The target is an electron affinity of 3.73 eV, within 0.10 eV, and the candidates are 11 films that contain oxygen. Calculations with r2SCAN+D3(BJ) in VASP 6.6.1 are run for one candidate after another. The crystal structures used here were relaxed beforehand with PBE. Before the search begins, the band gap of each candidate is taken from earlier calculations and listed in the table that follows.

```json
[
  {"candidate": "CdSnO3(001)", "crystal structure": "Pnma", "film": "11.1 Å", "band gap (eV)": 1.075},
  {"candidate": "Al2O3(0001)", "crystal structure": "R-3c", "film": "17.5 Å", "band gap (eV)": 5.582},
  {"candidate": "Lu2O3(0001)", "crystal structure": "P-3m1", "film": "17.3 Å", "band gap (eV)": 4.571},
  {"candidate": "SiO2(100)", "crystal structure": "rutile", "film": "10.6 Å", "band gap (eV)": 5.348},
  {"candidate": "GeO2(0001)", "crystal structure": "–", "film": "10 Å, O at the surface", "band gap (eV)": 3.846},
  {"candidate": "Ge5Se4O6(0001)", "crystal structure": "–", "film": "10 Å, Se at the surface", "band gap (eV)": 0.172},
  {"candidate": "SnSiO4(100)", "crystal structure": "I-4", "film": "8.0 Å", "band gap (eV)": 3.590},
  {"candidate": "MgO(11-20)", "crystal structure": "P6_3/mmc", "film": "8.8 Å", "band gap (eV)": 3.596},
  {"candidate": "TeO2(001)", "crystal structure": "P2_12_12_1", "film": "17.6 Å", "band gap (eV)": 3.331},
  {"candidate": "ZnO(110)", "crystal structure": "rock salt", "film": "10.7 Å", "band gap (eV)": 0.277},
  {"candidate": "CdSO4(100)", "crystal structure": "Pmn2_1", "film": "13.2 Å", "band gap (eV)": 3.393}
]
```

In earlier results for films that contain oxygen, the electron affinity mostly falls as the band gap rises, so that a larger band gap goes with a smaller electron affinity. The candidates are chosen accordingly. Starting with TeO2(001), the calculated electron affinity is 3.90 eV. Since the value is too high, a candidate with a larger band gap is chosen next. This is SnSiO4(100), whose band gap is 3.590 eV, and its result is 5.23 eV. The calculation for SnSiO4(100) did not follow the rule of thumb and moved away from the target. This means the band gap does not account for everything, and further candidates are tried. To bring the value down, the next candidate should have a larger band gap. The choice is SiO2(100), at 5.348 eV, which gives 3.73 eV. That meets the target of 3.73 eV within the tolerance, and the search stops after three runs.